### Uniaxial stress of Mg2ZnO3 (I4/mmm) as a function of strain along [100] under uniaxial stress

For Mg2ZnO3 (I4/mmm), the strain along [100] under uniaxial stress is sought at which the uniaxial stress equals 1.97 GPa, within 0.40 GPa. Calculations with rigid-ion Morse, carried out in LAMMPS, provide the answer. The available settings are restricted to -1.6, -0.8, +0.8 and +1.6 %, and no intermediate values can be computed.

Starting at -1.6 %, one obtains -4.44 GPa. The value obtained so far is too low. Since more stretching needs more tensile stress, the next run is made at -0.8 %, which gives -2.16 GPa.

A linear estimate from the last two results places the target near +0.65 %. The run is therefore made at +0.8 %, the closest setting available, and yields 2.09 GPa. This result agrees with the target of 1.97 GPa within the tolerance, and the search ends after three runs.